Using PySCF and PBE, we search for the strain along a shortest lattice vector under uniaxial stress at which Mo2SeS3 (single layer) reaches a minimum direct gap of 1.793 eV within 0.005 eV. All geometries come from an earlier relaxation with PBEsol. Calculations are available only at the following settings: -1.6, -0.8, 0, +0.8 and +1.6 %.

A first calculation at 0 % returns 1.754 eV. Because the result is too low and one run gives no direction, we add a run at -0.8 %, which yields 1.779 eV. Drawing a straight line through the last two points gives an estimate of about -1.25 %. We run the nearest setting, -1.6 %, and get 1.796 eV. With this result inside the tolerance, the search ends after three runs.